We sought, among 8 films with (100) faces that contain oxygen, one with an electron affinity of 3.0 eV, within 0.2 eV. The electron affinity was calculated for one candidate at a time, using PBE in the unnamed plane-wave code.

The band gap of each candidate, known from earlier calculations, is listed in the following table.

```
candidate,crystal structure,film,band gap (eV)
Mg2SnO4(100),Pbam,10.4 Å,1.77
TiSiO4(100),Cmmm,15.7 Å,0.95
Ta2O5(100),Cmmm,9.7 Å,2.29
KLaHf2O6(100),Imm2,5.9 Å,3.39
ScPO4(100),I-4,8.6 Å,2.59
AlGaTeO6(100),P-42_1m,9.1 Å,1.15
LiLaTiO4(100),P4/nmm,9.4 Å,2.28
InHO2(100),Pmn2_1,6.7 Å,1.60
```

Among films with (100) faces that contain oxygen, a larger band gap has mostly gone with a smaller electron affinity in earlier results. The search was guided by this relation. The first candidate, Mg2SnO4(100), gives an electron affinity of 4.8 eV. Next, ScPO4(100) was chosen for its larger band gap of 2.59 eV, since the previous value was too high. It yields 4.2 eV. Being too high, the value calls for a larger band gap. For KLaHf2O6(100), with 3.39 eV, the result is 1.9 eV. With the results in hand and the search rule applied, the wanted crystal is expected to have a band gap between 2.59 eV and 3.39 eV. Among the candidates not yet tried, none lies in that range, and the search therefore ends here. The closest value was found for KLaHf2O6(100), namely 1.9 eV.